The aim is to find the biaxial strain in the (100) plane at which Co5Pd2 (C2/m) has a volume per atom of 12.50 Å³, to within 0.05 Å³. I use MACE-MPA-0 in MACE 0.3.16. I can run calculations only at the following settings: -1.5, 0, +1.5 and +3 %.

At 0 %, the result is 12.36 Å³. Result so far: too low. It is known that stretching a crystal usually gives it more volume, which points to +3 %. That run gives 12.82 Å³. From a straight line through the last two points, the target lies at roughly +0.9 %. I use +1.5 % and get 12.59 Å³. I found no setting that works. The target of 12.50 Å³ lies between the results for 0 % and +1.5 %, which are neighbours in the list, yet both miss the tolerance. Closest: +1.5 %, with 12.59 Å³. Linear interpolation puts the target near +0.9 %.